**Screening crystals that contain phosphorus by minimum direct gap**

Among 10 crystals that contain phosphorus, which one reaches a minimum direct gap of 1.42 eV, to within 0.04 eV? Candidates are calculated one by one with PBE in SIESTA 5.4.2. The structures used here come from earlier relaxations with LDA.

The mean atomic mass of each candidate is already known and is listed below.

\begin{tabular}{lrr}
\hline
candidate & structure & mean atomic mass (u) \\
\hline
Al4Sb2AsP & Ama2 & 57.17 \\
AlIn4As2P3 & R3m & 72.90 \\
GaB2PN2 & P3m1 & 25.06 \\
K3P & P6\_3/mmc & 37.07 \\
Ga2AsP & R3m & 61.34 \\
Al3Ga3Sb5P & P3m1 & 77.49 \\
K5AuAsP & P6\_3mc & 62.29 \\
Ga4Sb2AsP & Ama2 & 78.54 \\
K5AuSbP & P6\_3mc & 68.15 \\
K5AuBiP & P6\_3mc & 79.05 \\
\hline
\end{tabular}

The choice is guided by earlier results for crystals that contain phosphorus. In these, crystals with a higher mean atomic mass mostly have a smaller minimum direct gap.

1. I start with Al4Sb2AsP, which gives 0.96 eV.
2. The result is below the target. I turn to a crystal with a lower mean atomic mass, K3P (37.07 u), which gives 0.56 eV.
3. The result for K3P goes against the guide, so mean atomic mass cannot be the only factor. The search continues from here. Since the value is too low, a lower mean atomic mass is needed. GaB2PN2 has 25.06 u and gives 1.42 eV.

With this, the crystal that meets the target of 1.42 eV is found, and the search ends.